Among 10 crystals that contain tin, we look for a maximum zone-centre phonon frequency without LO shift of 567.26 cm⁻¹, allowing a tolerance of 20.00 cm⁻¹. The maximum zone-centre phonon frequency without LO shift is computed with MACE-MPA-0 in MACE, one candidate at a time.

The mean atomic mass of each candidate is already known and is listed below.

| candidate | mean atomic mass (u) |
|---|---|
| VSnS4 (Cmmm) | 50 |
| Ge3Sn3N8 (Imm2) | 49 |
| Sr2ZrSnO6 (Fm-3m) | 48 |
| SnCN2 (R-3m) | 40 |
| Ni4CuAuSn2 (R-3m) | 92 |
| Cd2SnO4 (Pbam) | 58 |
| SnPb2SeS2 (I4mm) | 113 |
| BaCuSnO4 (I4mm) | 55 |
| Zn4SiSnO8 (I-4) | 38 |
| GeSn5O6 (Cm) | 64 |

In crystals that contain tin, as earlier results show, those with a higher mean atomic mass mostly have a lower maximum zone-centre phonon frequency without LO shift. The search is directed accordingly.

The first candidate is Sr2ZrSnO6, with a maximum zone-centre phonon frequency without LO shift of 777.04 cm⁻¹.

With the result above the target, we continue with Cd2SnO4, whose mean atomic mass is higher at 58 u. It gives 573.10 cm⁻¹.

The search thus ends with this crystal, which meets the target within the tolerance.